Here's the question. We have 11 crystals of space group P6_3/mmc. Which one has a density of 5.065 g/cm³, within 0.070 g/cm³? We calculate the density with PBE in VASP, one candidate at a time. Here's the mean atomic mass of each candidate. That part is known already.

| candidate | mean atomic mass (u) |
|---|---|
| CaBC | 20.97 |
| TiO3 | 23.97 |
| Y3I | 98.40 |
| Ge2SbO | 70.75 |
| La | 138.91 |
| In | 114.82 |
| Ba3Hf | 147.62 |
| ZrP2 | 51.06 |
| SiTe3 | 102.72 |
| Al2Cu | 39.17 |
| Ge2H | 48.76 |

Earlier results on crystals of space group P6_3/mmc tell us something. Mean atomic masses and densities mostly rise together there. A higher mean atomic mass points to a higher density. That guides the search.

1. The first run is Y3I, and it gives 5.391 g/cm³.
2. Above target. Next is Ge2SbO, whose mean atomic mass is lower, at 70.75 u. We get 6.161 g/cm³.
3. With Ge2SbO we drifted away from the target. So there's more to it than the mean atomic mass. Let's continue. As the value was too high, CaBC was taken next because of its lower mean atomic mass of 20.97 u. A value of 3.356 g/cm³ was obtained.
4. Put a straight line through the last two results. It puts the target at a mean atomic mass of about 51.30 u. Of those left, ZrP2 comes closest, at 51.06 u. It gives 5.059 g/cm³.

So this is the crystal we were looking for.